## Selecting from films with (100) faces that contain oxygen by electron affinity

We seek, among 11 films with (100) faces that contain oxygen, a crystal whose electron affinity is 2.79 eV to within 0.20 eV. Each candidate is calculated in turn using WC in SIESTA 5.4.2.

The band gap of each candidate is known from earlier calculations and is listed below.

| candidate | crystal structure | film | band gap (eV) |
|---|---|---|---|
| LaVO4(100) | I4_1/amd | 7.5 Å | 3.1 |
| HfTiO4(100) | I-4m2 | 5.9 Å | 2.5 |
| Y2Si3N4O3(100) | P-42_1m | 7.6 Å | 1.4 |
| Mg3ZnCd2O6(100) | – | 13 Å, Cd at the surface | 0.5 |
| LiCuO2(100) | C2/m | 5.0 Å | 0.2 |
| GeSnO4(100) | Cmmm | 9.7 Å | 0.3 |
| K2HBrO(100) | P2_1/m | 12.6 Å | 3.7 |
| TiO2(100) | rutile | 11.6 Å | 2.0 |
| La4Y2O9(100) | C2/m | 13.5 Å | 1.9 |
| Mg3ZnSn2O6(100) | – | 13 Å, Sn at the surface | 1.7 |
| Mg5ZnO6(100) | – | 13 Å, Mg at the surface | 3.4 |

Earlier results for films with (100) faces that contain oxygen show that those with a larger band gap mostly have a smaller electron affinity. This guides the choice of the next candidate. For LiCuO2(100), the first candidate, the calculation gives 5.84 eV. The value exceeds the target, so the choice moves to a larger band gap. La4Y2O9(100) (1.9 eV) gives 1.37 eV. Drawing a straight line through the last two points gives a target band gap of about 1.4 eV. The candidate closest to this is Y2Si3N4O3(100), with 1.4 eV. It yields 2.92 eV. This crystal is the one sought, and the search ends.